A search of crystals that contain antimony for a given density

Goal: a density of 6.4 g/cm³, within 0.2 g/cm³, among 12 crystals that contain antimony. Candidates are run singly with SevenNet-l3i5 in SevenNet.

The candidates, with their known mean atomic mass:

```
candidate	structure	mean atomic mass (u)
Ta3Mn3Sb2	Pmm2	118.90
CdSb	Pbca	117.09
KMgSb	P4/nmm	61.72
ZnPbSb4O12	P-31m	52.87
In3Sb2As	I-4m2	110.48
Bi3Sb5	R3m	154.47
GaInSb2	P-4m2	107.02
ZnSiSbAs	R3m	72.54
La4BiSb	I4mm	147.73
KAg2SbTe4	I-42m	110.87
Ni3Sb	Cu3Au type	74.46
Al2SbAs	R3m	62.66
```

In earlier results for crystals that contain antimony, the mean atomic mass and the density mostly rise together. A candidate with a higher mean atomic mass is therefore expected to have a higher density.

The search starts with GaInSb2: density is 5.4 g/cm³.

The result is below target. Next is Ta3Mn3Sb2, with a higher mean atomic mass of 118.90 u, giving 11.7 g/cm³.

From a straight line through the last two points, the target lies at a mean atomic mass of roughly 108.91 u. In3Sb2As, with 110.48 u, comes closest and gives 5.4 g/cm³.

The last two results, joined by a straight line, point to a mean atomic mass of about 111.82 u. Next is KAg2SbTe4 (110.87 u): 5.0 g/cm³.

The result for KAg2SbTe4 moved away from the target, against the rule of thumb. Mean atomic mass is not the only factor. CdSb follows, chosen for its higher mean atomic mass of 117.09 u. Result: 6.4 g/cm³.

The target is met within the tolerance, and this crystal ends the search.